**A search among crystals of three elements for a given transverse speed of sound**

The goal was to identify which of 14 crystals of three elements has a transverse speed of sound of 1.82 km/s to within 0.10 km/s. For this purpose, the transverse speed of sound was calculated with PBEsol+D3 in SIESTA, one candidate after another.

Earlier calculations provide the mean nearest-neighbour distance for each candidate, and these values are collected in the following table.

```
candidate,mean nearest-neighbour distance (Å)
LiZnAs (half-Heusler),2.5220
LiInO2 (R-3m),2.2066
Zn2TeSe (Pmn2_1),2.4844
Ca4H7F (P-43m),2.3114
Mg4TeS3 (P3m1),2.4811
GaAlN2 (P3m1),1.9066
GaTlSe2 (I4/mcm),2.6448
LiZnP (half-Heusler),2.4425
Ga3BAs4 (P-43m),2.2558
Cd4TeSe3 (P-43m),2.6450
Zn3Te2Se (P3m1),2.5333
ZnCdTe2 (R3m),2.6753
Mg2TeSe (Pmn2_1),2.6175
Zn3Te2S (I-4m2),2.4651
```

Earlier results for crystals of three elements link a larger mean nearest-neighbour distance to a lower transverse speed of sound in most cases, and this tendency served as a guide in choosing among them.

The first candidate, Cd4TeSe3, gives a transverse speed of sound of 1.53 km/s.

As the value lies below the target, the search continued with Zn3Te2Se, which has a smaller mean nearest-neighbour distance of 2.5333 Å and gives 1.94 km/s.

As the value lies above the target, the search continued with Mg2TeSe, which has a larger mean nearest-neighbour distance of 2.6175 Å and gives 1.84 km/s.

This candidate is accordingly the crystal in question, which brought the search to an end.